Our target is a shear modulus of 47.8 GPa, with a tolerance of 5.0 GPa. The candidates are 11 crystals of space group Amm2 that contain germanium. We compute their shear moduli one by one with PBEsol in the unnamed code. Before starting, we collect the formation energy of each candidate. These results come from earlier calculations and appear in the table below.

| candidate | formation energy (eV/atom) |
|---|---|
| V2Si3Ge | −0.4291 |
| TaWSi2Ge2 | −0.2970 |
| W2SiGe3 | −0.1174 |
| BaSrCu2Ge6 | −0.4038 |
| Ba2ZrGeO6 | −2.8207 |
| WMoSi2Ge2 | −0.3093 |
| Ti2Pd3WGe3 | −0.4963 |
| ZrGePb2O6 | −1.9923 |
| TiTaGe2 | −0.3674 |
| Mo2SiGe3 | −0.3146 |
| VWSi2Ge2 | −0.2927 |

Earlier results for crystals of space group Amm2 that contain germanium show a trend. Those with a higher formation energy mostly have a higher shear modulus. We use this to guide the choice.

First we take BaSrCu2Ge6. Its shear modulus is 39.1 GPa. The result falls short of the target. The next candidate should have a higher formation energy. We take TaWSi2Ge2, whose formation energy is −0.2970 eV/atom, and obtain 157.5 GPa. That value is too high. A lower formation energy should help, so we try TiTaGe2 (−0.3674 eV/atom). The result is 47.7 GPa. This is within the tolerance. So this crystal is the one we were looking for.